# Selection among point defects in crystals that contain ruthenium by defect formation energy

Which of 8 point defects in crystals that contain ruthenium has a defect formation energy of 3.6 eV, within 0.1 eV? The defect formation energy is calculated with r2SCAN+SOC in the unnamed code, one candidate at a time. Earlier calculations have already determined the outward shift of the neighbours of each candidate. These values are listed here.

```
candidate   crystal structure                                              defect  mean outward shift of neighbours (Å)
V15Ru                   Pm-3m           V vacancy (site 2 of 4), cell of 31 atoms                                -0.102
Al3Rh2Ru               P4/mmm  Ru-on-Al antisite (14-fold site), cell of 24 atoms                                 0.011
Al3Ru4Mo               I4/mmm                 Ru-on-Mo antisite, cell of 32 atoms                                 0.003
Al4Co2CuRu             I4/mmm                        Ru vacancy, cell of 31 atoms                                 0.000
LiZn2Ru               Heusler                 Ru-on-Li antisite, cell of 32 atoms                                -0.002
AlRu                CsCl type                        Al vacancy, cell of 31 atoms                                -0.076
Nb3Ru                  P4/mmm                        Ru vacancy, cell of 31 atoms                                -0.048
Sc3AuRu2               P4/mmm                 Au-on-Ru antisite, cell of 24 atoms                                 0.057
```

For point defects in crystals that contain ruthenium, earlier results suggest that a larger outward shift of the neighbours usually comes with a lower defect formation energy, so the choice follows that trend.

First, the Ru-on-Mo antisite in Al3Ru4Mo is calculated, with a defect formation energy of 1.6 eV. The last value is too low. Choosing a smaller outward shift of the neighbours leads to the Ru vacancy in Nb3Ru, with an outward shift of the neighbours of -0.048 Å, which gives 3.6 eV. The search ends here after two runs: this crystal meets the target.